A formation energy of -0.4048 eV/atom, within 0.1000 eV/atom, is wanted from one of 9 crystals that contain gallium. Calculations with WC in SIESTA test the candidates one after another.

The table below shows the volume per atom of each candidate, as found in earlier calculations.

| candidate | structure | volume per atom (Å³) |
|---|---|---|
| Ga5InSb3P3 | Cm | 25.410 |
| Li3AlGa2SO5 | P1 | 9.954 |
| GaGeBiS4 | I-4m2 | 21.770 |
| GaInBi2 | R-3m | 28.156 |
| GaIn2SbP2 | P3m1 | 26.890 |
| Ga2O3 | C2/m | 10.701 |
| AlGaO3 | C2/m | 10.198 |
| CaGaCuP2 | I-4m2 | 17.763 |
| ScGaO3 | P3m1 | 10.839 |

Among crystals that contain gallium, those with a larger volume per atom mostly have a higher formation energy, according to earlier results. The search follows this.

Starting with GaIn2SbP2, we obtain -0.0925 eV/atom.

The value is too high. Next comes Ga5InSb3P3, whose volume per atom is smaller, at 25.410 Å³. It gives -0.1870 eV/atom.

The last two results, joined by a straight line, point to a volume per atom of about 21.999 Å³. Nearest among the remaining crystals is GaGeBiS4, with 21.770 Å³. Its result is -0.3015 eV/atom.

With a straight line through the last two results, we expect the target near a volume per atom of 18.486 Å³. We take CaGaCuP2 (17.763 Å³) and get -0.5283 eV/atom.

The search stopped after four runs without a match. The guiding rule and the results place the wanted volume per atom between 17.763 Å³ and 21.770 Å³. No untried crystal lies in this interval. The closest value, -0.3015 eV/atom, belonged to GaGeBiS4.